# Finding the biaxial strain in the (0001) plane at which Co5Cu (P-3m1) reaches a target density

The task is to tune the biaxial strain in the (0001) plane for Co5Cu (P-3m1) until its density is 9.07 g/cm³, give or take 0.02 g/cm³. Each run is a MACE-MPA-0 calculation in MACE. Only -1.6, -0.8, 0, +0.8 and +1.6 % can be used as settings.

The search begins at 0 %, where the value is 8.96 g/cm³.
The current result is too low. We know that stretching a crystal usually lowers its density. So we move to -0.8 %. The result there is 9.06 g/cm³.
That is close enough to 9.07 g/cm³. We stop here.